# Biaxial strain in the (010) plane as a control on the minimum direct gap of MgGeO3 (Cmcm)

Our target is a minimum direct gap of 2.602 eV for MgGeO3 (Cmcm), within 0.030 eV. We vary the biaxial strain in the (010) plane and calculate each setting with vdW-DF-cx in VASP. We treat the settings as a discrete list: -2, -1, 0, +1 and +2 %. A run at any value outside this list is not possible.

Our first setting is +1 %. It gives 2.463 eV. That is too low, and one run does not show which way to go, so we try +2 %. It gives 2.300 eV.

A straight line through the last two runs reaches the target at about +0.1 %. The nearest available setting is 0 %, which gives 2.623 eV. This result meets the target within the tolerance, and the search ends.